### Search of crystals that contain chlorine for a set value of density

Among 9 crystals that contain chlorine, one with a density of 5.1 g/cm³ is wanted, to within 0.1 g/cm³. The density is obtained for each candidate in turn with rev-vdW-DF2, using VASP.

The search is guided by the mean atomic mass, known for all candidates and given below.

\begin{tabular}{lrr}
\hline
candidate & structure & mean atomic mass (u) \\
\hline
BaGeCl4 & P4/nmm & 58.63 \\
FeCl2 & fluorite & 42.25 \\
Sn4AsClF4 & Cm & 66.12 \\
CrRuCl6 & R3 & 45.72 \\
Re2Se4Cl5 & P1 & 78.69 \\
YCl & CsCl type & 62.18 \\
FeCl3 & R-3 & 40.55 \\
Ta4MoN4Cl4 & P3m1 & 78.28 \\
SnCl3 & P-31m & 56.27 \\
\hline
\end{tabular}

Previous work on crystals that contain chlorine shows that a higher mean atomic mass usually goes with a higher density. Within crystals that contain chlorine, this serves as a guide when choosing which candidate to calculate.

For FeCl2, the first candidate, the density comes out at 3.6 g/cm³. This is too low, so the next candidate has a higher mean atomic mass: SnCl3, with 56.27 u. It gives 3.4 g/cm³. The value for SnCl3 departs from the target, contrary to expectation from its mean atomic mass. Other factors play a part, and the search proceeds. Since the result falls short of the target, Ta4MoN4Cl4 is chosen next for its higher mean atomic mass of 78.28 u. Its value is 7.8 g/cm³. Joining the last two results by a straight line gives a mean atomic mass of about 64.77 u for the target. Sn4AsClF4, with 66.12 u, is the closest of those remaining and gives 5.2 g/cm³. This is the crystal sought, as its value is close enough to 5.1 g/cm³.